**Progress on adjusting share of Ir replaced by Cu to bring the mean nearest-neighbour distance of Ir (fcc) to a target value**

Using PET-MAD-S 1.6 in UPET, we search for the share of Ir replaced by Cu that brings the mean nearest-neighbour distance of Ir (fcc) to 2.5344 Å, accepting any result within 0.0100 Å. Only the settings 0, 25, 75 and 100 % are available for runs.

The search begins at 75 %, with a result of 2.5847 Å.

This is too high. A single run says nothing about which way the value moves, so we tried 0 % as well and got 2.7241 Å.

The last step went the wrong way, so the next run is at 100 %, on the other side. It gives 2.5308 Å.

This result is inside the tolerance, so the search is complete.